We search for the biaxial strain in the (10-10) plane that gives CaCdC2O6 (R-3) a band gap of 3.478 eV within 0.008 eV. The band gap is calculated with PBEsol in VASP 6.6.1. Only the settings 0, +0.5, +1 and +1.5 % are available for calculation.

The first run, at 0 %, gives 3.542 eV. A value that is too high at the end of the range leaves only one direction open. This was the case for the first run. The next run used +0.5 %. The calculation gave 3.503 eV. A linear estimate gives about +0.82 %. The nearest setting that can be used is +1 %. It gives 3.463 eV. Between +0.5 % and +1 % there is no further setting to try. The results for these two settings enclose the target of 3.478 eV. Neither is close enough to it. The best available choice is +1 %, which gives 3.463 eV. A linear estimate puts the target at about +0.81 %.